Finding the thickness of a film with (10-10) faces at which InP (wurtzite) reaches a target surface energy

The task is to bring the surface energy of InP (wurtzite) to 0.612 J/m², within 0.001 J/m², by changing the thickness of a film with (10-10) faces. Each run is a PET-OMAD-S calculation in UPET. The choice is limited to 3.6, 7.3, 10.9 and 14.6 Å. A run at a setting in between is not possible.

We begin with 10.9 Å and obtain 0.610 J/m². Too low. With only one point, the direction is unclear. A run at 3.6 Å gives 0.524 J/m². That step made things worse. We go the other way, to 14.6 Å, which gives 0.612 J/m². It is within the tolerance. So three runs were enough to reach the target.